**Adjustment of the effective hole mass of H4C9N2O (C2/m) through the pressure**

For H4C9N2O (C2/m), the pressure is sought at which an effective hole mass of 1.76 mₑ is obtained, with a tolerance of 0.02 mₑ. All runs were carried out with optB86b-vdW in VASP 6.6.1. All calculations were performed on structures previously relaxed with r2SCAN+D3(BJ). Runs are possible at 0, 1, 2 and 4 GPa only, and no other settings were considered.

At 0 GPa, a value of 1.95 mₑ is obtained.
With the first run placed at the extreme setting and its value too high, all remaining candidates lay on one side. Of these, 2 GPa was calculated next and yielded 1.75 mₑ.
This is within the tolerance of the target, 1.76 mₑ, and the search was ended after two runs.
Interpolating between the results, a value of exactly 1.76 mₑ corresponds to a setting of approximately 1.90 GPa.